## A target density among crystals of space group Pm-3n

Among 11 crystals of space group Pm-3n, which one has a density of 1.77 g/cm³? The tolerance is 0.30 g/cm³. Candidates are calculated one after another with PBE in the unnamed code. The table below lists the mean atomic mass of each candidate, which is already known.

```
candidate,mean atomic mass (u)
Ni,58.7
Ti,47.9
Lu,175.0
Ca,40.1
Sc3W,79.7
BN,12.4
Be,9.0
GaN,41.9
Au,197.0
AlN,20.5
V3Si,45.2
```

Among crystals of space group Pm-3n, a higher mean atomic mass mostly goes with a higher density. The search uses this rule to choose the next candidate.

Candidate one is BN. Its calculated density is 2.83 g/cm³. Too high, so we move to a lower mean atomic mass. The candidate is Be, at 9.0 u. The calculation yields 1.86 g/cm³. The tolerance is met by this crystal. The search took two runs in total.